The aim of this search is to identify, among 13 films with (10-10) faces, one whose surface energy equals 0.75 J/m² to within 0.10 J/m². Each candidate was calculated individually with VASP at the PBEsol level.

Each candidate's mean nearest-neighbour distance is already known from earlier calculations, and the values are tabulated as follows.

```
candidate        crystal structure    film  mean nearest-neighbour distance (Å)
MgAg(10-10)                   R-3m   6.1 Å                               2.7899
Ta2NbN3(10-10)               P-62m  18.0 Å                               2.0555
RhB(10-10)               NiAs type   8.7 Å                               2.0808
NbN(10-10)               NiAs type  10.3 Å                               2.1502
Li3N(10-10)                 P6/mmm  12.5 Å                               2.0052
ZnO(10-10)                wurtzite  11.2 Å                               1.9205
MgTe(10-10)                 P6_3mc   3.9 Å                               2.7134
ZnTe(10-10)                 P6_3mc   3.7 Å                               2.5589
Co2NiSi6(10-10)              P-3m1   6.5 Å                               2.2689
GaInS3(10-10)                  R32   3.7 Å                               2.3592
CoSe(10-10)              NiAs type   9.2 Å                               2.3522
Mg(10-10)                      hcp   5.5 Å                               3.0898
LuSc2N3(10-10)               P-3m1  11.2 Å                               2.1229
```

Earlier results for films with (10-10) faces show that those with a larger mean nearest-neighbour distance mostly have a lower surface energy, and this trend was used to guide the choice of candidates.

The first calculation, for Ta2NbN3(10-10), yields a surface energy of 3.52 J/m².

As the result exceeds the target, we turned to MgAg(10-10), whose mean nearest-neighbour distance is larger (2.7899 Å). The calculated value is 0.93 J/m².

This is too high, so a crystal with a larger mean nearest-neighbour distance was chosen next: Mg(10-10), with a mean nearest-neighbour distance of 3.0898 Å. It gives 0.68 J/m².

Its value matches the target of 0.75 J/m² within the tolerance, so this is the crystal being looked for.